## Selecting from crystals that contain bismuth by Debye temperature

Which of 8 crystals that contain bismuth has a Debye temperature of 444 K, within 10 K? The Debye temperature is calculated for one candidate at a time with HSE06 in VASP 6.6.1.

Earlier calculations give the following values of mean nearest-neighbour distance for the candidates.

```json
[
  {"candidate": "YBiO3", "structure": "P-3m1", "mean nearest-neighbour distance (Å)": 2.3233},
  {"candidate": "Li2Mg2BiAs", "structure": "P-4m2", "mean nearest-neighbour distance (Å)": 2.7534},
  {"candidate": "Bi2O3", "structure": "P-3m1", "mean nearest-neighbour distance (Å)": 2.3604},
  {"candidate": "YBiO3", "structure": "P3m1", "mean nearest-neighbour distance (Å)": 2.2899},
  {"candidate": "NaBeBi", "structure": "P6_3/mmc", "mean nearest-neighbour distance (Å)": 2.7725},
  {"candidate": "GaBiSO6", "structure": "P312", "mean nearest-neighbour distance (Å)": 1.7769},
  {"candidate": "NbRuBi", "structure": "half-Heusler", "mean nearest-neighbour distance (Å)": 2.6980},
  {"candidate": "GaBiSeO6", "structure": "P312", "mean nearest-neighbour distance (Å)": 1.8797}
]
```

Since earlier results for crystals that contain bismuth show a lower Debye temperature mostly where the mean nearest-neighbour distance is larger, the candidates are chosen with this in mind.

1. For GaBiSO6, the first candidate, the result is 505 K.
2. For YBiO3 (P3m1), chosen for its larger mean nearest-neighbour distance of 2.2899 Å after a result that was too high, the calculation gives 317 K.
3. The last two results, joined by a straight line, point to a mean nearest-neighbour distance of about 1.9434 Å. Taking GaBiSeO6 (1.8797 Å), the closest remaining, gives 471 K.

For a target of 444 K, the expected mean nearest-neighbour distance range is 1.8797 Å to 2.2899 Å, given the results so far and the rule that steered the search. Among the candidates not yet tried, none lies in it. The closest computed value is 471 K, belonging to GaBiSeO6.